At which biaxial strain in the (001) plane does the density of LiInO2 (P4/nmm) reach 5.819 g/cm³, within 0.010 g/cm³? Calculations with LDA in SIESTA 5.4.2 answer this. The available settings are -1.5, -0.75, 0, +0.75 and +1.5 %, and no others can be run.

At 0 %, the first value is 5.697 g/cm³. The current result is too low, and stretching a crystal usually lowers its density. The search therefore continues with -0.75 %, which gives 5.756 g/cm³. A linear estimate from the last two runs points to about -1.55 %. The closest setting on offer is -1.5 %. It gives 5.816 g/cm³. This is within the tolerance. The search is complete.